This search finds the biaxial strain in the (0001) plane for which the mean nearest-neighbour distance of MnSnO3 (R3c) equals 2.0405 Å within 0.0020 Å. Calculations: PBEsol, the unnamed code. Calculations exist for -2, -1, 0, +1 and +2 % and for no other settings.

First run: 0 %, giving 2.0596 Å. The current value is too high, and stretching a crystal usually moves its atoms apart. We therefore try −1 % and get 2.0509 Å. A straight line through the last two points gives about −2.2 %. The nearest available setting is −2 %. It yields 2.0414 Å. That matches 2.0405 Å within the tolerance, and the search is done.